The aim is to find the biaxial strain in the (001) plane that brings the strain normal to the plane of Si2Ge3Sn (Imm2) to -2.117 %, to within 0.300 %. Each run is a calculation with GFN1-xTB in tblite. Calculations are available only at -2.4, -1.2, +1.2 and +2.4 %.

The first run, at -2.4 %, gives 2.627 %. The value found up to this point is too high. A crystal that is stretched in a plane usually gets thinner across it, so the search moves to -1.2 %, where the result is 1.315 %. By a linear estimate from the last two runs, the target lies at about +1.9 %. The closest setting that can be used is +2.4 %, and it gives -2.663 %. The results at -1.2 % and +2.4 % bracket the target. The next setting, +1.2 %, lies between them and gives -1.322 %. No available setting meets the target of -2.117 %. Its value lies between the results for the neighbouring settings +1.2 % and +2.4 %, but both miss the tolerance. The nearest is +2.4 %, at -2.663 %, and a linear interpolation places the target at about +1.9 %.